The question here is at which pressure the mean nearest-neighbour distance of SiC (zinc blende) reaches 1.896 Å, within 0.001 Å. I answered it with PW91 calculations in VASP. Only a fixed set of settings could be run, namely 0, 2.5, 5, 7.5 and 10 GPa.

A first run at 2.5 GPa resulted in 1.889 Å.

The last result was too low, and because pressure usually brings the atoms closer together, the following run used 0 GPa. It returned 1.896 Å. The result meets the target of 1.896 Å within the tolerance, which ended the search after two runs.